Which of 12 chlorine-doped crystals has a substitution energy of 0.487 eV, within 0.100 eV? To find out, I calculated the substitution energy with PBEsol in the unnamed code for one candidate after another.

Earlier calculations give the change in volume per atom for all candidates. I list them below.

<table>
<tr><th>candidate</th><th>crystal structure</th><th>defect</th><th>change in volume (%)</th></tr>
<tr><td>GeNi2O4</td><td>spinel</td><td>Cl-doped, cell of 56 atoms</td><td>2.07</td></tr>
<tr><td>K6Si2O7</td><td>P2_1/c</td><td>Cl-doped, cell of 30 atoms</td><td>7.69</td></tr>
<tr><td>RuO3</td><td>P6_322</td><td>Cl-doped, cell of 24 atoms</td><td>3.86</td></tr>
<tr><td>ThSiS</td><td>I4/mmm</td><td>Cl-doped, cell of 30 atoms</td><td>0.11</td></tr>
<tr><td>KNaTa2O6</td><td>P4/mmm</td><td>Cl-doped, cell of 40 atoms</td><td>2.08</td></tr>
<tr><td>PbSe2</td><td>I4/mcm</td><td>Cl-doped, cell of 24 atoms</td><td>−0.01</td></tr>
<tr><td>Ga2CuAsSe2</td><td>I-4m2</td><td>Cl-doped, cell of 30 atoms</td><td>1.10</td></tr>
<tr><td>NiS2O8</td><td>R3</td><td>Cl-doped, cell of 33 atoms</td><td>5.34</td></tr>
<tr><td>ZrTa4C5</td><td>R-3m</td><td>Cl-doped, cell of 40 atoms</td><td>2.10</td></tr>
<tr><td>CdAg2SiS4</td><td>Pmn2_1</td><td>Cl-doped, cell of 32 atoms</td><td>3.02</td></tr>
<tr><td>GaP</td><td>zinc blende</td><td>Cl-doped, cell of 32 atoms</td><td>1.61</td></tr>
<tr><td>LiMg6MnO8</td><td>P4/mmm</td><td>Cl-doped, cell of 32 atoms</td><td>5.90</td></tr>
</table>

In my earlier results for chlorine-doped crystals, those with a larger change in volume per atom mostly also have a higher substitution energy. I used this to guide the choice, but only within chlorine-doped crystals.

1. I started with Cl-doped KNaTa2O6, whose substitution energy came out as 3.667 eV.
2. Since the result was too high, the next candidate needed a smaller change in volume per atom. I chose Cl-doped PbSe2, with −0.01 %, and got −0.391 eV.
3. From a linear estimate through the last two results, the target lies near a change in volume per atom of 0.44 %. The closest remaining candidate is Cl-doped ThSiS, at 0.11 %. It gave 0.544 eV.

Since this result is within the tolerance, I stopped here. This is the crystal the search was for.